The task is to find the biaxial strain in the (001) plane at which Sn2Pb2Te2SeS (Pm) has a mean nearest-neighbour distance of 3.017 Å, to within 0.001 Å. The mean nearest-neighbour distance is calculated with PBE in VASP. The available settings are -1, -0.5, 0, +0.5 and +1 %, and no other values can be run.

The search begins with a run at +1 %, which gives 3.029 Å. It is known that stretching a crystal usually moves its atoms apart. Since the value so far is too high, this points the search toward 0 %, and that setting gives 3.023 Å.

From a straight line through the two latest points, the target should be near −1.00 %. At −1 %, the nearest possible setting, we get 3.011 Å. A straight line through the last two runs reaches the target at about −0.50 %. The nearest available setting is −0.5 %, which gives 3.017 Å. Since this value lies within the tolerance, no further run is needed.